Problem: find the biaxial strain in the (100) plane for which the calculated volume per atom of Ge2N2O (Cmc2_1) lies within 0.050 Å³ of 14.618 Å³. Method: PBE, in GPAW. Only the following settings are available for runs: -2.4, -1.2, 0, +1.2 and +2.4 %.

We begin at +2.4 % and obtain 14.906 Å³.

Because stretching a crystal usually gives it more volume, a result that is too high points toward 0 %. Running at 0 %, we obtain 14.379 Å³.

If the value changes linearly, the target lies at about +1.1 %. So we take +1.2 %, the nearest setting, and find 14.637 Å³.

Since this is within the tolerance, the search is finished after three runs.